A mean nearest-neighbour distance of 2.575 Å, within 0.030 Å, is wanted from one of 10 crystals that contain tin. Calculations with r2SCAN+D3(BJ) in the unnamed plane-wave code test the candidates one after another.

The mean atomic mass is already known for each candidate.

```
candidate  structure  mean atomic mass (u)
Sn2AsPCl2         Pm                    69
SnS2          P6_3mc                    61
BaSnF4        P4/nmm                    55
TiSn2SeS5       P3m1                    58
TiSn3O8         Immm                    44
Sn2O3           C2/m                    57
LiAgAuSn       F-43m                   108
Sn2Se3S         P3m1                    84
Nb2Sn3S10       C2/m                    58
ZrSnSe2S2       P3m1                    72
```

A guide for crystals that contain tin: when the mean atomic mass is higher, the mean nearest-neighbour distance is mostly larger. Earlier results show this. First comes TiSn2SeS5, with a result of 2.538 Å. The result falls short of the target, so a higher mean atomic mass is needed. SnS2 has 61 u and gives 2.569 Å. That matches the target of 2.575 Å. The search ends here.